At which biaxial strain in the (111) plane does Li2O (antifluorite) reach a maximum zone-centre phonon frequency without LO shift of 575.4 cm⁻¹, to within 2.0 cm⁻¹? This is settled by PET-MAD-S 1.6 calculations run in UPET. Runs can be done at -2, -1, 0, +1 and +2 % only.

At 0 %, the first calculation returns 563.0 cm⁻¹. That is too low, and one run does not show which way to move, so a second run goes at +2 %. It gives 550.9 cm⁻¹. The target should fall at about −2.0 %, going by a straight line through the last two runs. −2 % is the nearest available choice and gives 586.3 cm⁻¹. Drawing a straight line through the two latest results puts the target at about −0.8 %, so −1 % is used as the nearest available setting. Result: 575.5 cm⁻¹. Close enough to 575.4 cm⁻¹. Done after four runs.